We have 10 crystals of space group P4/nbm. We want one with a lattice parameter a of 5.23 Å, give or take 0.04 Å. Each candidate is calculated in turn with PBEsol in the unnamed code. The table gives the known mean atomic mass of each candidate:

| candidate | mean atomic mass (u) |
|---|---|
| ZrGeO4 | 38 |
| BiVO4 | 54 |
| PbSeS | 106 |
| CsErSe4 | 103 |
| YTaO4 | 56 |
| VSbO4 | 39 |
| LaAl2BiO6 | 50 |
| LaLuAl2O6 | 46 |
| GaInSe2 | 86 |
| LaScAl2O6 | 33 |

Earlier results for crystals of space group P4/nbm show a trend. Those with a higher mean atomic mass mostly have a larger lattice parameter a. We use this to guide the choice.

We start with YTaO4. The result is 5.31 Å.

Above the target, so we move to a lower mean atomic mass. BiVO4 (54 u) yields 5.59 Å.

The rule of thumb does not hold for BiVO4. Its result moved away from the target. Clearly, the mean atomic mass is not the only factor. We are above the target. We pick a crystal with a lower mean atomic mass. That is VSbO4, with 39 u, and it gives 5.42 Å.

Too high. The next choice is LaScAl2O6, whose mean atomic mass is lower, at 33 u. Its result is 5.23 Å.

This crystal is the one sought. The search took four runs.